The question is which pressure gives YNbO4 (P-4m2) a lattice parameter c of 5.11 Å, to within 0.01 Å. I answered it with PBEsol calculations in GPAW. Runs are only available at 0, 5, 10, 15 and 20 GPa.

I started at 0 GPa and got 5.34 Å. So far the result is too high. Because pressure usually shortens the lattice parameters, the setting moves to 10 GPa, which gives 5.21 Å. A linear estimate from the last two runs points to about 17.7 GPa, so I ran the nearest setting, 20 GPa: 5.12 Å. That is within the tolerance, so the search stops here.